This search looks for the biaxial strain in the (001) plane that gives ZrHf3O8 (P-4m2) a volume per atom of 10.518 Å³, within 0.040 Å³. All runs use PET-OMAD-S in UPET 0.3.1. The available settings are -2.4, -1.2, 0, +1.2 and +2.4 %. No others can be run.

First setting 0 %. The value comes out as 10.922 Å³. The value so far is too high. It is known that stretching a crystal usually gives it more volume. So the next setting is −1.2 %. It gives 10.716 Å³. Drawing a straight line through the two latest runs points to about −2.4 %. So the next run is at −2.4 %, which gives 10.526 Å³. The target was 10.518 Å³. This result is within the tolerance. No further runs are needed.